Tuning the volume per atom of AlIn2As3 (Cc) by biaxial strain in the (010) plane

This search aimed to find the biaxial strain in the (010) plane that brings the volume per atom of AlIn2As3 (Cc) to 25.9 Å³, within 0.1 Å³. All runs used PBEsol in VASP. Only the settings -2, -1, 0, +1 and +2 % were available for the runs.

The first run, at 0 %, gave 26.3 Å³.

Because stretching a crystal usually gives it more volume and the last result was too high, the next setting followed directly: -1 %. Its run gave 25.9 Å³.

It lay within the tolerance, and the search stopped there.